The question is at which biaxial strain in the (0001) plane the density of In2O3 (R-3c) reaches 7.358 g/cm³, within 0.009 g/cm³. It is answered by PET-MAD-S 1.6 calculations in UPET. Only the settings -2.4, -1.6, -0.8 and 0 % can be used for the runs.

A first run at 0 % gives 7.239 g/cm³. It is known that stretching a crystal usually lowers its density. With the current value too low, the search was therefore moved to -0.8 %, which gave 7.297 g/cm³.

A straight line through the last two runs reaches the target at about -1.64 %. The nearest available setting, -1.6 %, gives 7.357 g/cm³. With this, the target of 7.358 g/cm³ is met within the tolerance, and the search is ended.